Finding the strain along [001] under uniaxial stress that gives Y2Pd2Pb (P4/mbm) the wanted volume per atom

Question: which strain along [001] under uniaxial stress brings the volume per atom of Y2Pd2Pb (P4/mbm) to 22.55 Å³, within 0.01 Å³? We use r2SCAN calculations in VASP to find out. You can run the calculation at -0.5, 0, +0.5 and +1 %, but at no other setting.

At 0 %, the first run gives 22.51 Å³. With +1 % we get 22.60 Å³. We chose this setting because the last value was too low and stretching a crystal usually gives it more volume. A linear estimate from the last two runs gives about +0.44 %. The nearest setting available is +0.5 %. There we get 22.55 Å³. This is close enough to 22.55 Å³. We stop after three runs.